Among 15 crystals of space group R32, one with a formation energy of -1.161 eV/atom is sought. The tolerance is 0.090 eV/atom. Calculations run one by one with CP2K and PBE. Earlier calculations give the volume per atom of each candidate. The table lists these values.

| candidate | volume per atom (Å³) |
|---|---|
| IrRu5 | 13.883 |
| Nb3V3As2 | 15.323 |
| GeO2 | 19.496 |
| GaInTe3 | 31.568 |
| Cr3Ga2Mo3 | 13.886 |
| AlInO3 | 10.991 |
| ScFeO3 | 11.262 |
| GaInS3 | 20.963 |
| GaInO3 | 11.758 |
| Ta2NbN3 | 10.896 |
| CO2 | 9.413 |
| SrAl2SnO6 | 10.883 |
| GaInSe3 | 24.809 |
| TiFeO3 | 10.552 |
| InBiO3 | 15.449 |

This search draws on earlier results for crystals of space group R32. In those, the formation energy was mostly higher when the volume per atom was larger. The next candidate is chosen accordingly.

The calculation for GaInSe3 comes first. Its formation energy is -0.427 eV/atom.

The target is lower. Hence GaInS3 is tried, whose volume per atom is smaller at 20.963 Å³. Its value is -0.522 eV/atom.

This is above the target. The next candidate should have a smaller volume per atom. The choice is InBiO3 (15.449 Å³), which gives -1.177 eV/atom.

This result meets the target of -1.161 eV/atom. The search ends with this crystal.